A target elastic constant C11 among crystals of space group P3m1

Among 11 crystals of space group P3m1, one with an elastic constant C11 of 74 GPa, within 1 GPa, is sought. Candidates are calculated one at a time with SevenNet-0+D3(BJ) in SevenNet.

The following values of formation energy for the candidates come from earlier calculations.

```json
[
  {"candidate": "AlGa3In2Sb6", "formation energy (eV/atom)": -0.061},
  {"candidate": "MgZnCd2O4", "formation energy (eV/atom)": -1.531},
  {"candidate": "MgZnCd2Se4", "formation energy (eV/atom)": -0.747},
  {"candidate": "MgHgTe2", "formation energy (eV/atom)": -0.448},
  {"candidate": "Ga8Se7S", "formation energy (eV/atom)": -0.593},
  {"candidate": "MgZnCd2S4", "formation energy (eV/atom)": -0.912},
  {"candidate": "Ga3InS4", "formation energy (eV/atom)": -0.675},
  {"candidate": "ZnCdHgTe3", "formation energy (eV/atom)": -0.277},
  {"candidate": "Al4Te2SeS", "formation energy (eV/atom)": -0.484},
  {"candidate": "Ga2Tl2TeSe3", "formation energy (eV/atom)": -0.274},
  {"candidate": "Ga3InSe4", "formation energy (eV/atom)": -0.544}
]
```

Among crystals of space group P3m1, a higher formation energy mostly goes with a lower elastic constant C11, according to earlier results. The choice of candidate follows this.

1. The first candidate is Ga3InS4, and its elastic constant C11 comes out as 80 GPa.
2. Since the value is too high, Ga8Se7S follows, with its higher formation energy of -0.593 eV/atom. The result is 73 GPa.

Its result matches the target of 74 GPa within the tolerance, and the search stops after two runs.